### Finding the wanted effective electron mass among crystals that contain nitrogen

Among 9 crystals that contain nitrogen, I look for one with an effective electron mass of 0.086 mₑ, within 0.010 mₑ, calculating one candidate at a time with LDA in ABINIT. The geometries are those relaxed with PBE, a separate step with another method. From earlier calculations, the candidates have the following values of minimum direct gap.

| candidate | minimum direct gap (eV) |
|---|---|
| ScInN2 (P4/mmm) | 0.58 |
| YGaN2 (P3m1) | 1.01 |
| Sc3InN4 (Cmmm) | 0.70 |
| YScGaN3 (P3m1) | 1.75 |
| SrZn2N2 (P-3m1) | 0.43 |
| CaZn2N2 (P-3m1) | 0.63 |
| YScInN3 (P3m1) | 1.97 |
| BN (wurtzite) | 8.16 |
| GaN (wurtzite) | 1.74 |

Among crystals that contain nitrogen, a larger minimum direct gap mostly goes with a larger effective electron mass, according to earlier results. That guides which candidate I try.

My first calculation is for BN and gives 0.415 mₑ. That is too high, so I take a crystal with a smaller minimum direct gap next: YScGaN3, whose minimum direct gap is 1.75 eV. It gives 0.365 mₑ. Too high, so I move to a smaller minimum direct gap. SrZn2N2 has 0.43 eV and comes out at 0.071 mₑ. Going by a straight line through the last two results, the target lies near a minimum direct gap of 0.50 eV. The closest remaining candidate is ScInN2, at 0.58 eV, which gives 0.086 mₑ. This lies within the tolerance, so the search ends with this crystal after four runs.